Adjusting the pressure to bring BaHfO2F2 (R3m) to a target mean nearest-neighbour distance

Search for the pressure that brings the mean nearest-neighbour distance of BaHfO2F2 (R3m) to 2.2101 Å, within 0.0010 Å, using PBE calculations in ABINIT 10.8.3. Calculations are limited to the settings 0, 1.5, 3 and 4.5 GPa.

Began at 0 GPa and got 2.2136 Å. As the value is too high and pressure usually brings the atoms closer together, the search moves to 1.5 GPa. This gives 2.2065 Å. Search ended without a match. The target (2.2101 Å) falls between the results for 0 GPa and 1.5 GPa, which are adjacent settings, yet both are outside tolerance. 0 GPa comes nearest with 2.2136 Å. Linear interpolation puts the target at roughly 0.7 GPa.